The aim is to find the biaxial strain in the (001) plane at which Ti5NbC2N2 (C2) has a density of 5.416 g/cm³, to within 0.010 g/cm³. Calculations were performed with PBEsol using VASP 6.6.1. Results exist for the settings -2, -1, 0, +1 and +2 % only. Intermediate settings were not computed.

The search begins at 0 %, where the result is 5.555 g/cm³. As stretching a crystal usually lowers its density, and the value obtained so far was too high, the search continued with +2 %. The result was 5.411 g/cm³.

With this result the target of 5.416 g/cm³ is met within the tolerance, and the search ends. For reference, interpolation between the runs gives about +1.93 % for exactly 5.416 g/cm³.